# Matching a target maximum gap near the Fermi level within a set of bismuth-doped crystals that contain germanium

This search asks which of 11 bismuth-doped crystals that contain germanium reaches a maximum gap near the Fermi level of 0.51 eV, with a tolerance of 0.02 eV. The calculations use PBE in GPAW and treat the candidates one by one. Before we start, it helps to look at what earlier calculations tell us. The following table gives the distance to the site's neighbours for each candidate.

| candidate | crystal structure | defect | mean distance to neighbours (Å) |
|---|---|---|---|
| HfGeSn2O8 | Cmm2 | Bi-doped, cell of 24 atoms | 2.2177 |
| SiGe | Pmm2 | Bi-doped, cell of 32 atoms | 2.6890 |
| Si3Ge5 | P3m1 | Bi-doped, cell of 72 atoms | 2.6976 |
| Si5Ge | P-3m1 | Bi-doped, cell of 36 atoms | 2.6597 |
| Si2Ge3SnN8 | Pm | Bi-doped, cell of 28 atoms | 2.1675 |
| Si4Ge | Cm | Bi-doped, cell of 30 atoms | 2.6766 |
| Si5Ge3C2 | C2 | Bi-doped, cell of 30 atoms | 2.4082 |
| Ge2SnTe3 | Cm | Bi-doped, cell of 24 atoms | 3.2086 |
| GeSnO4 | Cmmm | Bi-doped, cell of 24 atoms | 2.1833 |
| SiGeSnN4 | Cm | Bi-doped, cell of 28 atoms | 2.2386 |
| SiGeS4 | I-4 | Bi-doped, cell of 30 atoms | 2.6120 |

We can let earlier results guide the search. Among bismuth-doped crystals that contain germanium, those with a larger distance to the site's neighbours have mostly shown a smaller maximum gap near the Fermi level.

For Bi-doped Si2Ge3SnN8, the first candidate, the result is 0.75 eV. Since the result is too high, the next candidate should have a larger distance to the site's neighbours. Bi-doped Si5Ge3C2, at 2.4082 Å, gives 0.38 eV. A linear estimate from the last two results gives a distance to the site's neighbours of about 2.3236 Å. The closest remaining candidate is Bi-doped SiGeSnN4, at 2.2386 Å. The result is 0.36 eV. The result for Bi-doped SiGeSnN4 has moved away from the target, against our rule of thumb, which shows that the distance to the site's neighbours is not all that matters. We continue the search from here. Since the result is too low, the next candidate should have a smaller distance to the site's neighbours. Bi-doped GeSnO4, at 2.1833 Å, gives 0.50 eV. So this is the crystal we were looking for, with a result close enough to 0.51 eV. The search took four runs.